## Screening crystals that contain sulfur for a target electronic permittivity

Which of 10 crystals that contain sulfur has an electronic permittivity of 6.6, within 0.1? The electronic permittivity is calculated with r2SCAN+D3(BJ)-ATM in the unnamed plane-wave code, one candidate at a time.

Earlier calculations give the minimum direct gap of each candidate, as listed in the table below.

\begin{tabular}{lr}
\hline
candidate & minimum direct gap (eV) \\
\hline
Al4Se3S (P3m1) & 2.768 \\
WMoSeS3 (P3m1) & 1.645 \\
TaCu3S4 (P-43m) & 2.527 \\
MgS (rock salt) & 4.767 \\
VCu3S4 (P-43m) & 1.548 \\
Zn3CdS4 (P-43m) & 2.341 \\
CdS (wurtzite) & 1.661 \\
AlGaCu2S4 (I-42m) & 1.363 \\
NaLuSeS (I4\_1md) & 2.267 \\
ZnS (wurtzite) & 2.830 \\
\hline
\end{tabular}

In crystals that contain sulfur, as earlier results show, the electronic permittivity is mostly lower where the minimum direct gap is larger. This points to which candidate to take.

We begin with Al4Se3S. Its electronic permittivity comes out as 5.7. The value falls short of the target, which points to a crystal with a smaller minimum direct gap. NaLuSeS has 2.267 eV, and its calculation gives 5.6. The result for NaLuSeS moved away from the target, against the rule of thumb, so the minimum direct gap is not all that counts. The search continues. Since the value is too low, we choose CdS, whose minimum direct gap is smaller, at 1.661 eV. Its result is 5.4. Contrary to expectation, the result for CdS lies further from the target. The minimum direct gap is only a rough guide, and we continue. Since the value is too low, we choose AlGaCu2S4, whose minimum direct gap is smaller, at 1.363 eV. Its result is 6.6. This meets the target: AlGaCu2S4 gives 6.6, close enough to 6.6.